**Matching a desired volume per atom within crystals of space group P4mm**

This study searches 11 crystals of space group P4mm for a volume per atom of 12.4 Å³ within 0.5 Å³. Each candidate is evaluated in turn with SevenNet-0+D3(BJ) as implemented in SevenNet 0.13.0. Each candidate is listed below together with its mean atomic mass, which is known beforehand.

| candidate | mean atomic mass (u) |
|---|---|
| MgZnSn2O4 | 49 |
| PrBiSe2Cl2 | 96 |
| BaZrI2O2 | 86 |
| BaCaTi2O6 | 37 |
| CaZrI2O2 | 70 |
| KNbSb2O6 | 47 |
| BaTiO3 | 47 |
| Ca2CdSnCl8 | 50 |
| SrZrI2O2 | 77 |
| PrBiS2Cl2 | 81 |
| BaTi2PbO6 | 54 |

For crystals of space group P4mm, earlier data suggest that the volume per atom is mostly larger where the mean atomic mass is higher, which is used to direct the search.

We begin with SrZrI2O2, for which the volume per atom is 22.6 Å³. Since the result lies above the target, the next candidate should have a lower mean atomic mass. The choice is BaCaTi2O6 (37 u), giving 12.3 Å³. The result agrees with 12.4 Å³ within the tolerance, so this crystal is the one sought.